## Strain along [0001] under uniaxial stress needed for a given volume per atom in Cd2AsCl (P3m1)

This entry records a search for the strain along [0001] under uniaxial stress at which Cd2AsCl (P3m1) attains a volume per atom of 28.556 Å³ to within 0.040 Å³, using PBEsol in VASP. For this question the available runs cover -2, -1, 0, +1 and +2 % only.

The search begins at 0 %, where the result is 28.748 Å³.

So far the result is too high. It is known that stretching a crystal usually gives it more volume, so -2 % is the natural next step, and it gives 28.377 Å³.

Taking a straight line through the previous two runs, the target falls at about -1.0 %, and the closest setting that can be used, -1 %, produces 28.559 Å³.

This result lies within the tolerance, and the search ends.